Using r2SCAN in VASP, the minimum direct gap is calculated candidate by candidate until one of the 15 crystals of space group Cmmm comes within 0.100 eV of 2.024 eV. Listed below is the formation energy of the candidates, as found in earlier calculations.

```
candidate   formation energy (eV/atom)
MgZn3O4                          -1.93
ZrHf2TiO8                        -3.70
HfSnO4                           -2.89
Ca2OF2                           -3.54
Mg5ZnS6                          -1.51
ZnGeO2                           -1.03
ZrGeO4                           -2.71
Sr3Zr2HfO9                       -3.64
HfGeO4                           -2.80
BaSr2Ti3O9                       -3.48
YTaO4                            -3.45
ZrSn2Pb3O9                       -1.97
Ta2O5                            -3.10
HfSiO4                           -3.22
W2MoO9                           -2.19
```

Within crystals of space group Cmmm, earlier results point to a smaller minimum direct gap for those with a higher formation energy, in most cases. This serves as a guide in the search. Starting with BaSr2Ti3O9, the calculation gives 2.453 eV. The result exceeds the target. Moving to a higher formation energy, the next candidate is Ta2O5 (-3.10 eV/atom), which gives 3.277 eV. Contrary to the rule of thumb, Ta2O5 took the value further from the target. Clearly formation energy does not decide everything, and the search continues. With the result too high, MgZn3O4 follows, having a higher formation energy of -1.93 eV/atom. It gives 1.983 eV. That makes it the crystal sought, and the search stops after three runs.